Among 10 crystals that contain tantalum, which has a minimum direct gap of 0.707 eV, within 0.070 eV? We calculate the minimum direct gap for one candidate after another with PBE in ABINIT.

Earlier calculations give the following values of volume per atom for the candidates.

| candidate | volume per atom (Å³) |
|---|---|
| ScTaO4 (Cmmm) | 12.1 |
| TaBiO4 (Cmmm) | 14.5 |
| TaAlO4 (Cmmm) | 10.6 |
| Ta2O5 (I4/mmm) | 19.1 |
| NaTaO3 (cubic perovskite) | 12.5 |
| YTaO4 (P-4m2) | 11.6 |
| YTaO4 (C2/c) | 12.5 |
| K2TaNbO6 (P4mm) | 13.2 |
| LiTaS2 (P6_3/mmc) | 18.8 |
| Ba2ScTaO6 (P4/mmm) | 14.3 |

In earlier results for crystals that contain tantalum, crystals with a larger volume per atom mostly have a smaller minimum direct gap. This rule, which applies to crystals that contain tantalum, directs the search.

We begin with K2TaNbO6 and obtain 2.412 eV.

The result exceeds the target. We therefore choose LiTaS2, whose volume per atom is larger (18.8 Å³), and obtain 0.739 eV.

The condition is satisfied, and the search is complete after two runs.